# Which of the films that contain aluminium has the wanted minimum direct gap?

Using r2SCAN+D3(BJ) in the unnamed code, we search 15 films that contain aluminium for one with a minimum direct gap of 2.12 eV, allowing a deviation of 0.20 eV. Candidates are calculated one at a time.

Earlier calculations give the mean nearest-neighbour distance for every candidate, as shown in the following table.

<table>
<tr><th>candidate</th><th>crystal structure</th><th>film</th><th>mean nearest-neighbour distance (Å)</th></tr>
<tr><td>GaAlP2(110)</td><td>I-42d</td><td>3.9 Å</td><td>2.28</td></tr>
<tr><td>Al2SbP(11-20)</td><td>R3m</td><td>6.2 Å</td><td>2.42</td></tr>
<tr><td>Al2GaAsP2(010)</td><td>Imm2</td><td>7.8 Å</td><td>2.35</td></tr>
<tr><td>Al3GaO6(11-20)</td><td>R-3</td><td>9.8 Å</td><td>1.80</td></tr>
<tr><td>AlGa4P5(100)</td><td>Imm2</td><td>5.8 Å</td><td>2.33</td></tr>
<tr><td>AlGa2N3(110)</td><td>–</td><td>10 Å, Al at the surface</td><td>1.87</td></tr>
<tr><td>Al2GaInN4(100)</td><td>I-4</td><td>11.3 Å</td><td>1.88</td></tr>
<tr><td>ZnAlInO4(11-20)</td><td>R3m</td><td>6.6 Å</td><td>1.89</td></tr>
<tr><td>AlInBiAs(11-20)</td><td>R3m</td><td>20.1 Å</td><td>2.56</td></tr>
<tr><td>Sc4AlGaN6(010)</td><td>C2/m</td><td>13.8 Å</td><td>2.10</td></tr>
<tr><td>AlGaInAs3(010)</td><td>Imm2</td><td>4.2 Å</td><td>2.43</td></tr>
<tr><td>GaAlN2(100)</td><td>P-4m2</td><td>4.7 Å</td><td>1.84</td></tr>
<tr><td>ScAl2InN4(11-20)</td><td>P3m1</td><td>8.3 Å</td><td>1.93</td></tr>
<tr><td>Al2O3(10-11)</td><td>R-3c</td><td>6.0 Å</td><td>1.80</td></tr>
<tr><td>AlCuO2(10-10)</td><td>P6_3/mmc</td><td>4.9 Å</td><td>1.83</td></tr>
</table>

The choice of candidate is guided by earlier results for films that contain aluminium, in which a larger mean nearest-neighbour distance mostly came with a smaller minimum direct gap.

We begin with Sc4AlGaN6(010). Its minimum direct gap comes out as 0.94 eV.

The value lies below the target. We therefore choose a crystal with a smaller mean nearest-neighbour distance, namely Al2GaInN4(100) (1.88 Å), which gives 0.79 eV.

With Al2GaInN4(100), the value moved away from the target. The rule of thumb does not hold here, which means the mean nearest-neighbour distance is not all that counts. We continue. Since the result is below the target, we look for a smaller mean nearest-neighbour distance. Al3GaO6(11-20), at 1.80 Å, gives 4.28 eV.

The linear estimate from the last two results is a mean nearest-neighbour distance of about 1.85 Å. The closest remaining candidate is GaAlN2(100), with 1.84 Å, and it yields 1.96 eV.

Since this is close enough to 2.12 eV, we have found the crystal and stop here after four runs.